Candidates for a given effective hole mass from crystals of space group F-43m

This search covers 8 crystals of space group F-43m. The target is an effective hole mass of 0.588 mₑ, within 0.060 mₑ. PBEsol calculations in the unnamed code are run for one candidate at a time.

The table below gives the minimum direct gap of each candidate, taken from earlier calculations.

```json
[
  {"candidate": "MgIn4HgS8", "minimum direct gap (eV)": 1.03},
  {"candidate": "CsLiMoS4", "minimum direct gap (eV)": 1.73},
  {"candidate": "ZrMnIrGe", "minimum direct gap (eV)": 0.37},
  {"candidate": "Mg4SiGeO8", "minimum direct gap (eV)": 3.90},
  {"candidate": "CsInMoS4", "minimum direct gap (eV)": 1.17},
  {"candidate": "Mg4TiSiO8", "minimum direct gap (eV)": 4.69},
  {"candidate": "SiPb6O8", "minimum direct gap (eV)": 2.32},
  {"candidate": "TiAl2Ru", "minimum direct gap (eV)": 0.49}
]
```

Earlier results for crystals of space group F-43m show that those with a larger minimum direct gap mostly have a larger effective hole mass. This trend guides the choice of candidates.

1. The search begins with MgIn4HgS8, which gives an effective hole mass of 1.143 mₑ.
2. The value is above the target. The next candidate needs a smaller minimum direct gap. ZrMnIrGe has 0.37 eV and gives 0.245 mₑ.
3. From a linear estimate through the last two points, the target lies at a minimum direct gap of about 0.62 eV. TiAl2Ru, at 0.49 eV, comes closest and returns 0.616 mₑ.

This matches the target of 0.588 mₑ within the tolerance. It is the crystal that was sought.